The aim was to find the pressure at which the change in volume per atom of Si3N4 (I-43d) reached -4.3 % within 0.2 %. This was determined from WC calculations in SIESTA. The grid of settings comprised 4, 8, 12 and 16 GPa only.

The first run, at 4 GPa, gave -1.6 %.

Since the result from the extreme setting used first was too high, all remaining candidates lay on one side of it. The run with 8 GPa followed and yielded -3.0 %.

From the last two points, a linear estimate put the target at roughly 11.7 GPa. The closest setting, 12 GPa, was used next and gave -4.4 %.

This agreed with the target of -4.3 % within the tolerance, and no more runs were needed after three runs.